We searched for the biaxial strain in the (001) plane that brought the in-plane stress of LiTi2O4 (spinel) to −1.742 GPa, within 0.300 GPa, using PBEsol calculations in VASP. The available settings were -1.5, -0.75, +0.75 and +1.5 %, and no runs were made at other values.

The search began with a run at +0.75 % and a result of 1.525 GPa. Because more stretching needs more tensile stress, a value that was too high pointed towards −0.75 %. The run at −0.75 % gave −1.582 GPa. This was within the tolerance, and the search ended there.